There are 13 films with (010) faces that contain oxygen to choose from, and the one wanted has an ionisation energy of 6.157 eV, to within 0.100 eV. Its ionisation energy is found by calculations with PBEsol in VASP, done for one candidate after another. For each candidate, the mean nearest-neighbour distance has been calculated before, and the values are given in the table below.

| candidate | crystal structure | film | mean nearest-neighbour distance (Å) |
|---|---|---|---|
| SiGeN2O(010) | Cc | 11.3 Å | 1.689 |
| LiBeBO3(010) | P-1 | 7.9 Å | 1.491 |
| La2MgTiO6(010) | P2_1/c | 11.1 Å | 2.024 |
| MgZnO2(010) | C2/m | 4.5 Å | 2.033 |
| MgZn3O4(010) | Amm2 | 11.7 Å | 1.909 |
| Ti2N2O(010) | Cmc2_1 | 12.0 Å | 1.820 |
| SrSnO2(010) | P2_1/m | 6.6 Å | 2.134 |
| TiGeO4(010) | Cmmm | 12.9 Å | 1.865 |
| ScOF(010) | P2_1/c | 10.2 Å | 2.019 |
| Cs2BrClO6(010) | Cm | 6.4 Å | 1.882 |
| Zn2CdO3(010) | Imm2 | 20.0 Å | 1.984 |
| Ta2O5(010) | Pmmn | 6.5 Å | 1.926 |
| Li2TiO3(010) | C2/c | 12.8 Å | 1.932 |

For films with (010) faces that contain oxygen, previous calculations suggest that a larger mean nearest-neighbour distance usually goes together with a smaller value of the ionisation energy. The search made use of this trend.

The first calculation is for TiGeO4(010) and gives 7.800 eV. The result lies above the target, so SrSnO2(010) is tried next, as its mean nearest-neighbour distance is larger (2.134 Å). It gives 3.959 eV. A straight line through the two latest results points to a mean nearest-neighbour distance near 1.980 Å. The remaining candidate closest to this is Zn2CdO3(010) (1.984 Å). The calculation yields 6.119 eV. With this value inside the tolerance, this crystal is the one that was looked for.